Using MACE with MACE-MPA-0+D3(BJ), we screen 9 crystals that contain tin one by one for a mean nearest-neighbour distance of 2.62 Å within 0.03 Å. The table gives the known mean atomic mass of every candidate.

| candidate | structure | mean atomic mass (u) |
|---|---|---|
| BaCe2SnO6 | R3 | 63 |
| Zn2GeSn2O8 | C2/m | 44 |
| Ba2SnPbO6 | P4/mmm | 70 |
| SnSe2 | R-3m | 92 |
| Si3SnO8 | C2/m | 28 |
| Sn3Se2S4 | P3m1 | 71 |
| Al2SnO5 | Pnma | 32 |
| Sn4TeS7 | P3m1 | 69 |
| Zr2TiSnPb4O12 | I4mm | 68 |

Among crystals that contain tin, a higher mean atomic mass has mostly gone with a larger mean nearest-neighbour distance in earlier results, and this guides the search.

The first candidate, Zr2TiSnPb4O12, gives 2.11 Å.

To raise the result, the next candidate has a higher mean atomic mass: SnSe2 at 92 u, yielding 2.72 Å.

The result exceeds the target. Next is Sn3Se2S4, with a lower mean atomic mass of 71 u, which yields 2.61 Å.

This crystal meets the target of 2.62 Å, ending the search after three runs.